Searching crystals that contain molybdenum for a target formation energy

The aim was to find, among 13 crystals that contain molybdenum, a crystal whose formation energy equals -1.0443 eV/atom to within 0.0400 eV/atom. Each candidate was calculated in turn using r2SCAN in the unnamed code.

For each candidate the mean atomic mass is already available, and the values are listed below.

```
candidate            mean atomic mass (u)
HfMoSi (P-62m)                        101
TiMoSi4 (P4/mmm)                       43
VMo7C4 (P3m1)                          64
TaMoN2 (Imm2)                          76
HfMo2 (cubic Laves)                   123
WMo8 (I4/mmm)                         106
W4Mo (R-3m)                           166
TiMoSi4 (F222)                         43
WMoN (I4_1md)                          98
AlCu2Mo (P4/mmm)                       63
HfTiMo2N4 (P2/m)                       59
HfMoO5 (Pmc2_1)                        51
MgMoN2 (P6_3/mmc)                      37
```

Among crystals that contain molybdenum, earlier results show that a higher mean atomic mass generally goes with a higher formation energy. This trend guided the choice of candidates.

The search started with TiMoSi4 (F222), yielding -0.4773 eV/atom. To lower the value, a candidate with a lower mean atomic mass was selected. MgMoN2, with 37 u, gave -1.0663 eV/atom. This crystal thus satisfies the target of -1.0443 eV/atom and concludes the search.